We determine the biaxial strain in the (001) plane at which Al3In2CuO8 (Cm) has a mean nearest-neighbour distance of 1.8639 Å. The tolerance is 0.0004 Å. Calculations use LDA as implemented in VASP 6.6.1. Calculations are available only at -1.5, -1, -0.5 and 0 %.

The first run, at 0 %, gives 1.8727 Å. The current result is too high. It is known that stretching a crystal usually moves its atoms apart. This points to -0.5 %, which yields 1.8699 Å. The last two runs define a straight line. This line meets the target at about -1.57 %. We use -1.5 %, the nearest available setting, and obtain 1.8638 Å. The search is complete after three runs, as this result lies within the tolerance.